There are 11 candidates, all crystals that contain cadmium. The goal is an effective electron mass of 0.124 mₑ, with a tolerance of 0.008 mₑ. Calculations use PBE in GPAW, one crystal at a time. The geometries are r2SCAN-relaxed. Each candidate has a band gap from earlier calculations. These are listed below.

```
candidate	structure	band gap (eV)
ZnCd5Se5S	Cm	0.68
Mg3ZnBe2Cd2S8	P2	2.64
Mg3Zn2CdTe6	P31m	1.35
Zn2Cd9HgS12	Cm	1.07
CdP2	I4_122	0.64
ZnBe5Cd3Hg3S12	P31m	0.81
Zn2Cd3HgS6	Cm	0.94
Zn2Cd3HgTe6	Cm	0.43
MgCd2HgS4	P3m1	0.80
MgBeCd2S4	P3m1	1.73
Zn2Cd3HgSe6	Cm	0.37
```

Among crystals that contain cadmium, a larger band gap mostly goes with a larger effective electron mass. Earlier results show this. The choice of candidate follows it.

First up: Zn2Cd3HgSe6, with a calculated effective electron mass of 0.047 mₑ. The value lies below the target. A candidate with a larger band gap is needed. Zn2Cd3HgS6, at 0.94 eV, gives 0.119 mₑ. This crystal meets the target of 0.124 mₑ. The search stops.